**Setting the maximum zone-centre phonon frequency without LO shift of GaAlN2 (P3m1) by varying the biaxial strain in the (0001) plane**

Calculations with PBE in the unnamed code are used to find the biaxial strain in the (0001) plane at which GaAlN2 (P3m1) has a maximum zone-centre phonon frequency without LO shift of 761 cm⁻¹, to within 2 cm⁻¹. No settings other than -2, -1, 0, +1 and +2 % were considered in the runs.

The search is started at −2 %, which gives 772 cm⁻¹. A value that is too high was obtained in the first run, which used the extreme setting. Only one side is therefore left, and 0 % is run next, giving 752 cm⁻¹. A linear estimate from the last two runs places the target at about −0.9 %, so the nearest available setting, −1 %, is used. It gives 762 cm⁻¹. The target is thus met within the tolerance after three runs.